Lattice parameter a of Ti2ZnSi (Pmmm) as a function of share of Ti replaced by Ta

We asked at which share of Ti replaced by Ta the lattice parameter a of Ti2ZnSi (Pmmm) reaches 2.7433 Å, to within 0.0020 Å, and answered this with PBEsol calculations in VASP. Runs could be performed only at 0, 25, 50, 75 and 100 %.

The search begins at 0 %, with a result of 2.7387 Å. Because the first run was made at an extreme setting and its value came out too low, the search can move in one direction only. With 25 %, the result is 2.7482 Å. Settings 0 % and 25 % are adjacent, and their results enclose the target of 2.7433 Å. Neither is close enough, however. The best available choice is 0 %, which gives 2.7387 Å. Drawing a straight line between the two results, one would expect the target near 12 %.